Among 12 films with (10-10) faces, one with a work function of 4.43 eV (tolerance 0.08 eV) is sought. The work function is calculated candidate by candidate using r2SCAN in VASP.

The mean nearest-neighbour distance of each candidate, known from earlier calculations, is listed below.

```
candidate       crystal structure    film  mean nearest-neighbour distance (Å)
LaInPt(10-10)               P-62m  19.8 Å                                 2.92
Sc2CO(10-10)                 R-3m   4.6 Å                                 2.07
TiMoN2(10-10)               P-3m1   4.9 Å                                 2.04
YOs2(10-10)              P6_3/mmc  13.6 Å                                 2.69
ZrAlNi(10-10)               P-62m  17.8 Å                                 2.55
Cu2Ag(10-10)                P-3m1  11.7 Å                                 2.52
LiC6(10-10)                P6/mmm  11.2 Å                                 1.51
MgGaAu2(10-10)           P6_3/mmc   3.8 Å                                 2.67
RhPb(10-10)                P6/mmm  16.4 Å                                 2.75
NbMo2(10-10)                P-3m1  15.5 Å                                 2.66
AlInAs2(10-10)              P-3m1   6.7 Å                                 2.65
HfNi2Sb(10-10)           P6_3/mmc  10.8 Å                                 2.48
```

In earlier results for films with (10-10) faces, those with a larger mean nearest-neighbour distance have mostly had a smaller work function. This trend, which holds for films with (10-10) faces, is used to guide the choice.

RhPb(10-10) is tried first and gives 4.07 eV. As the result is too low, the search moves to a smaller mean nearest-neighbour distance, choosing Cu2Ag(10-10) (2.52 Å). This gives 4.45 eV. That matches the target of 4.43 eV, and the search stops after two runs.